The aim is to find the strain along [100] under uniaxial stress at which Ta2NbVC4 (Pmm2) has a volume per atom of 10.63 Å³, within 0.01 Å³. The volume per atom is calculated with r2SCAN+rVV10 in VASP. Calculations are available only at -2.25, -1.5, -0.75 and 0 %.

A first calculation at 0 % gives 10.68 Å³. It is known that stretching a crystal usually gives it more volume. With the value so far too high, the search moves to −1.5 %, which yields 10.59 Å³. A linear estimate from the last two runs places the target near −0.83 %. The closest setting that can be run is −0.75 %, and it gives 10.63 Å³. This run is within the tolerance, and the search concludes after three runs.